Tuning the Drude plasma energy of LiTiS2 (P-3m1) through the biaxial strain in the (11-20) plane

We seek the biaxial strain in the (11-20) plane at which LiTiS2 (P-3m1) attains a Drude plasma energy of 3.645 eV, within 0.006 eV, using r2SCAN calculations in the unnamed code. Calculations are, however, available only at -0.8, 0, +0.8 and +1.6 %, so the answer must be drawn from these settings alone.

At 0 %, the calculation yields 3.724 eV. The result lies above the target, but one run cannot indicate the direction to move. A second run at -0.8 % gives 3.762 eV. A straight line through the last two runs reaches the target at about +1.66 %. The nearest available setting is +1.6 %, which gives 3.646 eV. As this is within the tolerance of the target, the search is complete, having required three runs in all.